**Search for the number of layers that gives PtO2 (CdI2 type) the wanted electron affinity**

Using GPAW with HSE06@PBE, a series of runs for PtO2 (CdI2 type) was made to locate the number of layers that gives an electron affinity of 5.11 eV to within 0.01 eV. Before these calculations, the structures had been relaxed with r2SCAN+D3(BJ). Runs are restricted to 1, 2, 3 and 4 layers.

At 2 layers, the initial value is 5.00 eV. This is below the target, and since a single run does not show which direction to take, a second run follows at 1 layer, giving 4.83 eV. Since the result moved the wrong way, 3 layers is tried next, which lies on the other side and gives 5.08 eV. Still short of the target, the search continues further on at 4 layers, where the result is 5.11 eV. Thus 4 layers is the setting sought, with 5.11 eV, reached in four runs.